We are looking for a crystal with a bulk modulus of 66 GPa, within 2 GPa, among 10 crystals of four elements. The bulk modulus of each candidate is calculated with PBE+D4 in CP2K 2026.2, one by one.

From previous calculations, the candidates have these values of volume per atom:

| candidate | structure | volume per atom (Å³) |
|---|---|---|
| CdHgTeS | Pmm2 | 30.299 |
| InBPN | P3m1 | 13.829 |
| AlIn2Sb2P | P3m1 | 29.865 |
| Al4TeSe2S | P3m1 | 25.078 |
| In4TeSe2S | P3m1 | 30.224 |
| Al6Sb2As3P | Cm | 24.356 |
| Al3BSb2As2 | Amm2 | 23.242 |
| GaInTeSe | R3m | 29.510 |
| AlIn2AsP2 | P3m1 | 24.744 |
| Al3InSb2As2 | Amm2 | 27.309 |

The choice is guided by a pattern seen earlier in crystals of four elements. Those whose volume per atom is larger mostly have a lower bulk modulus.

1. The search begins with Al3InSb2As2, giving 58 GPa.
2. The result is below the target, so we turn to a crystal with a smaller volume per atom, namely Al4TeSe2S (25.078 Å³), which gives 33 GPa.
3. With Al4TeSe2S, the value moved away from the target rather than toward it. The volume per atom is a guide, not the whole answer, so we carry on. Since the value falls short, we look for a smaller volume per atom and choose Al3BSb2As2, with 23.242 Å³. Its result is 70 GPa.
4. On a straight line through the last two results, the target falls at a volume per atom of about 23.440 Å³. So we try Al6Sb2As3P, the closest one left at 24.356 Å³, and get 68 GPa.

This is the crystal we were looking for.